Among 14 crystals that contain lutetium, one with a formation energy of -1.30 eV/atom, within 0.10 eV/atom, was searched for by calculating candidates one by one with PBEsol in VASP. Earlier calculations provide the mean nearest-neighbour distance for every candidate, as given below.

<table>
<tr><th>candidate</th><th>mean nearest-neighbour distance (Å)</th></tr>
<tr><td>LuN2 (fluorite)</td><td>2.2965</td></tr>
<tr><td>Lu3TiN4 (Pm-3m)</td><td>2.2942</td></tr>
<tr><td>LuAl2BiO6 (Fm-3m)</td><td>2.0029</td></tr>
<tr><td>Lu2ScAlO6 (I4/m)</td><td>1.9641</td></tr>
<tr><td>Lu2Si2O7 (Fd-3m)</td><td>1.8824</td></tr>
<tr><td>LuFe2 (cubic Laves)</td><td>2.6213</td></tr>
<tr><td>Lu2Sc3N5 (Immm)</td><td>2.2612</td></tr>
<tr><td>LuNbO4 (P2/c)</td><td>1.9599</td></tr>
<tr><td>La2LuScO6 (P3m1)</td><td>2.2171</td></tr>
<tr><td>LuSbAs (C2)</td><td>2.7933</td></tr>
<tr><td>Lu2BiN (P4/nmm)</td><td>2.4264</td></tr>
<tr><td>LuYMgAl (F-43m)</td><td>3.1184</td></tr>
<tr><td>LuMg2 (cubic Laves)</td><td>3.1216</td></tr>
<tr><td>LuPtSi (Pnma)</td><td>2.6093</td></tr>
</table>

The choice of the next candidate was based on earlier results for crystals that contain lutetium, in which a larger mean nearest-neighbour distance mostly accompanies a higher formation energy. With LuSbAs as the first candidate, the formation energy is -0.78 eV/atom. Being too high, the value calls for a smaller mean nearest-neighbour distance. For LuFe2, with 2.6213 Å, the result is -0.18 eV/atom. This step, to LuFe2, went against the rule of thumb, indicating that the mean nearest-neighbour distance alone does not decide. The search was continued. With the value above the target, we turned to Lu3TiN4, whose mean nearest-neighbour distance is smaller at 2.2942 Å, giving -1.85 eV/atom. Assuming a linear relation between the last two points, the target corresponds to a mean nearest-neighbour distance of roughly 2.4019 Å. Among the candidates left, Lu2BiN is closest at 2.4264 Å, and it yields -1.31 eV/atom. The search among crystals stopped here, with the sought crystal identified after four runs.